### Finding the share of Ge replaced by C at which Si4Ge3Sn (Pm) reaches a target volume per atom

At which share of Ge replaced by C does the volume per atom of Si4Ge3Sn (Pm) reach 14.8 Å³, within 0.6 Å³? This question is answered by calculations with r2SCAN in VASP. The setup permits calculations at 0, 33.3, 66.7 and 100 %, and no other values can be chosen.

Starting at 100 %, the value comes out as 13.5 Å³. An extreme setting was tried first. Its result falls short of the target, which leaves settings on one side only. Next: 33.3 %, with 19.5 Å³.

The target lies between the results at 33.3 % and 100 %, so the next run is made at 66.7 %, between them. It gives 16.4 Å³. The search ends without a setting that meets the tolerance. Between the neighbouring settings 66.7 % and 100 % the result passes the target of 14.8 Å³, yet both results lie outside the tolerance. The best available is 100 %, which gives 13.5 Å³, and a straight-line estimate puts the target at about 85 %.

For reference, the following table summarises every run in the sequence in which it was performed.

| share replaced (%) | volume per atom (Å³) |
|---|---|
| 100 | 13.5 |
| 33.3 | 19.5 |
| 66.7 | 16.4 |